The question is which of 12 crystals of four elements has a mean nearest-neighbour distance of 2.18 Å, within 0.03 Å. I answer it by calculating the candidates one after another with BLYP in SIESTA. The mean atomic mass of each candidate is already known and is listed below.

```json
[
  {"candidate": "NaLiTa2O6", "structure": "R32", "mean atomic mass (u)": 48.78},
  {"candidate": "Ta2Nb3VN6", "structure": "P3", "mean atomic mass (u)": 64.63},
  {"candidate": "Sr2ZrNbO6", "structure": "P4/mmm", "mean atomic mass (u)": 45.54},
  {"candidate": "Ca2HfSnO6", "structure": "Amm2", "mean atomic mass (u)": 47.34},
  {"candidate": "Hf2AlCuO6", "structure": "R3", "mean atomic mass (u)": 54.35},
  {"candidate": "ScTaPd2Pb2", "structure": "R3m", "mean atomic mass (u)": 142.19},
  {"candidate": "SnHClO", "structure": "Pmm2", "mean atomic mass (u)": 42.79},
  {"candidate": "ZrAlW2C4", "structure": "C2/m", "mean atomic mass (u)": 66.74},
  {"candidate": "Ta2Ru3MoSi3", "structure": "Amm2", "mean atomic mass (u)": 93.92},
  {"candidate": "TiHClO", "structure": "Pmm2", "mean atomic mass (u)": 25.08},
  {"candidate": "Sr2TaBiO6", "structure": "P4/mmm", "mean atomic mass (u)": 66.12},
  {"candidate": "Ba2NbSnO6", "structure": "P4/mmm", "mean atomic mass (u)": 58.23}
]
```

Among crystals of four elements, earlier results show that a higher mean atomic mass mostly goes with a larger mean nearest-neighbour distance. I let this guide which candidate to try. First I calculated TiHClO, and the mean nearest-neighbour distance is 1.70 Å. The value is too low. So the next pick is ZrAlW2C4, whose mean atomic mass is higher, at 66.74 u. It gives 2.20 Å. I therefore ended the search here, since this is the crystal I set out to find.